The task is to find a crystal with a minimum direct gap of 1.035 eV among 13 sheets that contain iodine. A result within 0.090 eV counts. We run PBEsol in VASP 6.6.1, one candidate at a time. Each candidate's mean nearest-neighbour distance is known from earlier calculations. The table lists them.

| candidate | mean nearest-neighbour distance (Å) |
|---|---|
| BiSbI6 | 3.02 |
| NbAlAs2I2 | 2.59 |
| GeI2 | 2.98 |
| SrIBr | 3.12 |
| SnI2 | 3.16 |
| ZrI2 | 2.90 |
| PbI2 | 3.21 |
| LaYGeI2 | 3.04 |
| ZnCdI4 | 2.86 |
| ZrTe2I2 | 2.84 |
| AgI | 2.86 |
| HgGeI4 | 2.98 |
| ZrHfP2ICl | 2.60 |

We can use a trend seen in sheets that contain iodine. Those with a larger mean nearest-neighbour distance mostly have a larger minimum direct gap. Candidate one is GeI2, with a result of 2.459 eV. Since the value exceeds the target, the next candidate should have a smaller mean nearest-neighbour distance. This is ZrTe2I2, at 2.84 Å, which yields 1.007 eV. We have found the crystal we were looking for. The search is over.